For RuO4 (C2/c), the question is which strain along [001] under uniaxial stress gives a transverse strain of -0.30 %, to within 0.04 %. It is answered with r2SCAN+D3(BJ) calculations in VASP 6.6.1. Runs can be performed only at -1.6, -0.8, +0.8 and +1.6 %.

A first run at +1.6 % yields -0.37 %. Because a crystal that is stretched in one direction usually shrinks across it, a value that is too low points towards -0.8 %. That setting yields 0.20 %. The results at -0.8 % and +1.6 % lie either side of the target, so +0.8 % comes next. It returns -0.19 %. No setting meets the target. +0.8 % and +1.6 % are neighbours, and -0.30 % lies between their results, but neither is within the tolerance. The closest is +1.6 %, at -0.37 %. A straight line between the two reaches -0.30 % at about +1.29 %.